Step by step: setting the effective electron mass of Sr2HfTiO6 (Amm2) with the biaxial strain in the (001) plane

Here we search for the biaxial strain in the (001) plane that gives Sr2HfTiO6 (Amm2) an effective electron mass of 1.903 mₑ, to within 0.009 mₑ. The calculations are done with PBE, using VASP. The atomic positions and cell shapes come from an earlier relaxation with r2SCAN. Before we look for an answer, keep in mind that calculations can only be run at a fixed set of settings, namely -0.75, 0, +0.75 and +1.5 %.

The first run, at 0 %, gives 1.924 mₑ.
So far the value is too high. To learn which way to move, we need a second point, and we take it at +1.5 %. The result is 2.086 mₑ.
Moving that way took us further from the target. We therefore go to the other side, to −0.75 %. The result is 1.898 mₑ.
That result lies within the tolerance, and we can stop here. The search took three runs.